Which biaxial strain in the (100) plane brings the volume per atom of RbBSe3 (P2_1/c) to 28.028 Å³, within 0.040 Å³, can be answered with r2SCAN calculations in VASP 6.6.1, and that is what was done here. We can run the calculation at -0.8, 0, +0.8 and +1.6 % and at no other setting.

At 0 %, the first result is 27.705 Å³.
Because stretching a crystal usually gives it more volume, a result that is too low points toward +0.8 %. Running that setting gives 28.010 Å³.
The result is within the tolerance, which ends the search after two runs.